Selecting a crystal with a set density from crystals that contain tin

Goal: a density of 5.8 g/cm³, within 0.1 g/cm³, among 10 crystals that contain tin. One candidate per run, calculated with PBE in SIESTA 5.4.2. Known mean atomic mass for all candidates:

```
candidate   structure  mean atomic mass (u)
Li4In2SnPb       R-3m                    73
Sn3N4           I-43d                    59
CuAuSn         I4/mmm                   126
RuSn2          rutile                   113
GeSn3O8          Cmmm                    46
SrSnO3         I4/mcm                    51
ScSn2BiO6        Imm2                    59
Si4Ge3Sn3        Imm2                    69
SnPbTeS           R3m                   121
SnO2           P3_221                    50
```

The choice is guided by earlier results for crystals that contain tin: a higher mean atomic mass there mostly comes with a higher density. Starting with RuSn2, the result is 7.5 g/cm³. Next, with a lower mean atomic mass: Li4In2SnPb (73 u), giving 5.8 g/cm³. This crystal is the one sought, and the search ends.